Among 9 crystals of space group Amm2, one with an effective electron mass of 0.452 mₑ is sought. The tolerance is 0.020 mₑ. Candidates are calculated one after another with LDA in SIESTA. The band gap of each candidate is known from earlier calculations. The table lists these values.

| candidate | band gap (eV) |
|---|---|
| Na3TaNb2O9 | 1.87 |
| Zr3HfO8 | 3.96 |
| TaNbSbAsO10 | 2.43 |
| Mg3CdO4 | 1.74 |
| MgCd3Se2S2 | 1.19 |
| Zn4Te3Se | 0.87 |
| CaZn3O4 | 1.38 |
| SiPN3 | 0.95 |
| Mg7ZnTe2Se6 | 1.82 |

Within crystals of space group Amm2, the effective electron mass is mostly larger where the band gap is larger. This rule from earlier results directs the search.

1. Mg7ZnTe2Se6 is calculated first. It gives 0.173 mₑ.
2. The value is below the target. The next candidate should have a larger band gap. Na3TaNb2O9 has 1.87 eV, and it gives 0.418 mₑ.
3. The target is higher than this. A larger band gap is needed. TaNbSbAsO10, with 2.43 eV, yields 0.968 mₑ.

The band gap of the wanted crystal is expected between 1.87 eV and 2.43 eV. This follows from the results so far and the rule used in the search. No untried candidate falls between these values. The search closes after three runs. The nearest result is that of Na3TaNb2O9, at 0.418 mₑ.